Pressure required for a given change in volume per atom of CsCl (CsCl type)

For CsCl (CsCl type), the pressure is varied until the calculated change in volume per atom equals −17.46 % within 0.60 %. All runs use r2SCAN in GPAW 26.7.0. Calculations are available only at the following settings: 1.5, 3, 4.5 and 6 GPa.

At 1.5 GPa, the initial run gives −6.44 %. The opening run was placed at the end of the range and returned a value above the target. This leaves candidate settings on one side only. The run at 3 GPa follows and yields −11.03 %. From a straight line through the previous two points, the target should be reached at roughly 5.1 GPa. The next run, at 4.5 GPa, gives −14.59 %. Drawing a straight line through the two most recent results gives an estimate of about 5.7 GPa. At 6 GPa, the nearest setting available, the value is −17.50 %. With −17.50 % at 6 GPa, the result lies within the tolerance, and the search is concluded after four runs.